To find which of 11 crystals that contain germanium has a formation energy of -0.734 eV/atom within 0.100 eV/atom, candidates are calculated singly with MACE-MPA-0 in MACE.

Below is the volume per atom of each candidate, taken from earlier calculations.

| candidate | volume per atom (Å³) |
|---|---|
| Zr2Ge2SO (P4mm) | 16.2 |
| Si2GeSn (P3m1) | 24.8 |
| Ni3Si2Ge (Pmm2) | 12.1 |
| ZrHf2GeO8 (I-42m) | 11.1 |
| Li4Hg2SiGeO8 (Pm) | 12.2 |
| TaVGe2 (R-3m) | 16.6 |
| CaSi2Ge2 (P-3m1) | 21.2 |
| Hf3Ge3N8 (Pm) | 14.4 |
| Hf2GeSnO8 (P-4m2) | 27.7 |
| Sc2Ge2O7 (C2/c) | 12.8 |
| TiGeO4 (I-4m2) | 11.4 |

The choice among crystals that contain germanium is guided by earlier results. Within crystals that contain germanium, a larger volume per atom mostly comes with a higher formation energy.

1. The search starts with Li4Hg2SiGeO8, which gives -1.901 eV/atom.
2. The result falls short of the target. TaVGe2, whose volume per atom is larger at 16.6 Å³, follows and gives 0.046 eV/atom.
3. The last two results, joined by a straight line, point to a volume per atom of about 14.8 Å³. Hf3Ge3N8, at 14.4 Å³, is the closest left and gives -0.747 eV/atom.

This is the crystal sought. The search took three runs.